This search looks for the biaxial strain in its plane that brings the minimum direct gap of MoS2 (single layer) to 1.781 eV, within 0.020 eV, using PBEsol in VASP 6.6.1. Calculations are available at -1.6, -0.8, 0, +0.8 and +1.6 % and at no other settings.

Starting at 0 %: 1.815 eV. Too high. With one point the direction is unknown, so the next run is at +1.6 %, giving 1.630 eV. Target bracketed by 0 % and +1.6 %. Next run at +0.8 %, between them: 1.720 eV. Search ends without a match. 1.781 eV lies between the results of the neighbours 0 % and +0.8 %, yet both miss the tolerance. 0 % comes closest at 1.815 eV, and linear interpolation puts the target near +0.29 %.

The runs, in the sequence they were carried out:

```
strain (%)  minimum direct gap (eV)
0                             1.815
1.6                           1.630
0.8                           1.720
```